At which biaxial strain in the (001) plane does the density of CuAg4AuSn4 (Pm) come to 9.257 g/cm³, within 0.010 g/cm³? This question is answered here with PBEsol calculations in VASP 6.6.1. Only the settings -2, -1, 0, +1 and +2 % were available for the runs.

A first run was made at 0 % and gave 9.375 g/cm³.

It is known that stretching a crystal usually lowers its density. As the current value was too high, this pointed towards +2 %, and that run returned 9.255 g/cm³.

This is close enough to the target of 9.257 g/cm³, so the search ended after two runs.

By interpolating between the runs, exactly 9.257 g/cm³ would correspond to a setting of about +1.97 %.